Target band gap of CaCO3 (Pnma): scan over biaxial strain in the (001) plane

Calculations with r2SCAN+D3(BJ) in VASP were used to find the biaxial strain in the (001) plane giving CaCO3 (Pnma) a band gap of 5.468 eV, within 0.007 eV. These calculations used structures relaxed previously with r2SCAN. Runs were possible only at the following settings: -1.6, -0.8, 0, +0.8 and +1.6 %.

The search began at -0.8 %, which gave 5.413 eV. The result fell short of the target, but a single run gave no direction. A second run at -1.6 % gave 5.371 eV.

From the last two runs, a linear estimate pointed to about +0.25 %. At 0 %, the nearest setting available, the result was 5.449 eV. The last step had gone the right way but not far enough, so the next run was made further on, at +0.8 %. It gave 5.482 eV. No setting met the tolerance. The target of 5.468 eV lay between the results for the neighbouring settings 0 % and +0.8 %, but neither was close enough. The closer of the two was +0.8 %, with 5.482 eV. A straight line between the two results reached the target at about +0.46 %.